## Which crystal fits? A target basal-plane thermal expansion coefficient at 300 K among crystals that contain palladium

This search covers 8 crystals that contain palladium. The goal is a basal-plane thermal expansion coefficient at 300 K of 9.7 ×10⁻⁶/K, within 1.0 ×10⁻⁶/K. Candidates are calculated one at a time with PBEsol in Quantum ESPRESSO.

Earlier calculations give the bulk modulus of every candidate. These values are listed below.

```
candidate         bulk modulus (GPa)
HfPd2 (I4/mmm)                   182
Cs2PdC2 (P-3m1)                   33
LiPd (WC type)                    95
PdS (P4_2/mmc)                   116
PdTe (NiAs type)                 117
Rb2PdC2 (P-3m1)                   35
ZrPd2 (I4/mmm)                   172
PdSb (NiAs type)                 121
```

For crystals that contain palladium, earlier results link two properties. A higher bulk modulus mostly comes with a smaller basal-plane thermal expansion coefficient at 300 K. We pick candidates with this in mind. The first candidate is Rb2PdC2. Its basal-plane thermal expansion coefficient at 300 K comes out as 35.7 ×10⁻⁶/K. We are above the target. Next is ZrPd2, with a higher bulk modulus of 172 GPa. Its result is 9.5 ×10⁻⁶/K. The tolerance is met. We have found the crystal we were looking for.